## Matching a target maximum zone-centre phonon frequency without LO shift within crystals of space group R3m that contain germanium

This section searches 11 crystals of space group R3m that contain germanium for a maximum zone-centre phonon frequency without LO shift of 461.1 cm⁻¹, with a tolerance of 20.0 cm⁻¹. The maximum zone-centre phonon frequency without LO shift is calculated for each candidate in turn, with PBEsol in the unnamed plane-wave code.

Earlier calculations give the volume per atom of each candidate, as listed below.

| candidate | volume per atom (Å³) |
|---|---|
| TaGeC2 | 13.072 |
| CdGeBiP | 24.713 |
| CdGeSbP | 26.743 |
| Si9Ge5 | 20.925 |
| Si3Ge5 | 21.684 |
| HfGe2N4 | 11.196 |
| Si4Ge | 20.516 |
| CuGeAsTe | 24.189 |
| Si3Ge4Pb | 23.485 |
| CdGeAsP | 24.130 |
| GeSnTeSe | 26.363 |

For crystals of space group R3m that contain germanium, earlier results suggest that the maximum zone-centre phonon frequency without LO shift is mostly lower where the volume per atom is larger. The choice of candidates follows this trend.

The first candidate is CdGeSbP, with a maximum zone-centre phonon frequency without LO shift of 286.9 cm⁻¹. The value falls short of the target. Next is Si3Ge5, which has a smaller volume per atom (21.684 Å³), and it gives 469.0 cm⁻¹. The search ends with Si3Ge5, whose value of 469.0 cm⁻¹ is close enough to 461.1 cm⁻¹, after two runs.